The question is which of 14 crystals that contain nitrogen has a minimum direct gap of 2.940 eV to within 0.100 eV. The minimum direct gap is obtained candidate by candidate from PBE+D3 calculations in SIESTA. The calculations use crystal structures that had already been relaxed with another method, PBEsol. What we know beforehand is the mean atomic mass of every candidate, listed here:

```
candidate  structure  mean atomic mass (u)
Si2GeN4       P2_1/m                  26.4
MgGeN2        Pna2_1                  31.2
MgGeN2          P3m1                  31.2
GaInN2          P3m1                  53.1
Sn3N4           P31c                  58.9
Ge2N2O        Cmc2_1                  37.9
InAlN2          P3m1                  42.5
Mg2SiGeN4       P2_1                  25.7
Ge2SiN4       P2_1/m                  32.8
Ge3N4           P31c                  39.1
AlBN2            R3m                  16.5
Al5C3N      P6_3/mmc                  20.5
Si3N4           P31c                  20.0
Si2GeN4         Imma                  26.4
```

Earlier results for crystals that contain nitrogen show that those with a higher mean atomic mass mostly have a smaller minimum direct gap, and we use this to guide the choice of the next candidate.

For the first candidate, Si3N4, the calculation gives 4.677 eV.

The result is too high, so we pick Ge2SiN4, which has a higher mean atomic mass of 32.8 u. Its calculation gives 2.885 eV.

The search is thus finished after two runs, since this crystal is the one we set out to find.